Matching a target entropy at 298 K among crystals of three elements

The question was which of 10 crystals of three elements had an entropy at 298 K of 38 J/(K·mol of atoms), within 1 J/(K·mol of atoms). The entropy at 298 K was calculated for one candidate at a time with PET-OMAD-S in UPET.

Earlier calculations had given the mean nearest-neighbour distance for each candidate, listed in the table below.

```
candidate              mean nearest-neighbour distance (Å)
YScSb2 (P4/mmm)                                      2.987
TiNiGe (half-Heusler)                                2.422
AlAgO2 (P6_3/mmc)                                    1.963
SrAl2H2 (P-3m1)                                      1.912
Sc3Ag2Ir (P-3m1)                                     2.824
LaSnPb2 (P4/mmm)                                     3.424
Ba4SeS3 (Pm-3m)                                      3.201
Al4Ni3Rh (Im-3m)                                     2.511
Ni3Pb2Se2 (R-3m)                                     2.441
NbWMo2 (Heusler)                                     2.742
```

The search was guided by a trend seen earlier for crystals of three elements: where the mean nearest-neighbour distance was larger, the entropy at 298 K was mostly higher as well.

The search began with AlAgO2, which gave 18 J/(K·mol of atoms). The value lay below the target, so Sc3Ag2Ir, with a larger mean nearest-neighbour distance (2.824 Å), followed. It gave 38 J/(K·mol of atoms). The search ended here, since this was the crystal that had been sought.